This section looks among 12 crystals that contain aluminium for one whose effective hole mass lies within 0.030 mₑ of 0.428 mₑ. Each candidate was calculated in turn with GLLB-SC in GPAW. I took the structures from an earlier relaxation with PBEsol. The table below lists the minimum direct gap of each candidate, taken from earlier calculations.

```
candidate,structure,minimum direct gap (eV)
Al2InSb3,Imm2,1.7
AlGaAsP,P3m1,2.1
AlBN2,Cm,5.1
Al2CdTe4,I-4,2.9
Al3GaSb4,P-4m2,1.5
AlInAsP,Pmm2,2.1
AlGa2N3,Cmc2_1,4.2
Al2GaInSe6,Pm,2.0
Al2GaAs3,I-4m2,2.2
AlInP2,R3m,2.8
AlB2N3,I-4m2,5.8
YAl3N4,C2/m,3.6
```

For crystals that contain aluminium, earlier results indicate that the effective hole mass is mostly larger where the minimum direct gap is larger. I chose the candidates accordingly.

I began with AlInAsP, which gave 0.248 mₑ. The value was too low. Al2CdTe4 has a larger minimum direct gap (2.9 eV) and gave 0.338 mₑ. From the last two results, a linear estimate pointed to a minimum direct gap of about 3.7 eV. Among the remaining candidates, YAl3N4 was closest, with 3.6 eV, and its result was 0.749 mₑ. The search produced no crystal with the desired property. The closest value, 0.338 mₑ, was obtained for Al2CdTe4. According to the computed results and the selection rule, a suitable crystal should have a minimum direct gap between 2.9 eV and 3.6 eV, but none of the candidates still untried has a minimum direct gap in that range.